Below, the pressure is varied for GaAs (zinc blende) until its mean nearest-neighbour distance lies within 0.01 Å of 2.45 Å. The calculations were done in tblite with GFN1-xTB. Keep in mind that runs exist for 0, 2, 4, 6 and 8 GPa only.

Starting at 0 GPa, we obtain 2.50 Å. At this point the result is too high. It is known that pressure usually brings the atoms closer together. The search therefore continues with 2 GPa, and the value becomes 2.47 Å. A straight line through the two latest points meets the target at roughly 3.3 GPa, so the next run is at the nearest available setting, 4 GPa. It yields 2.45 Å. This meets the target within the tolerance. In total the search took three runs.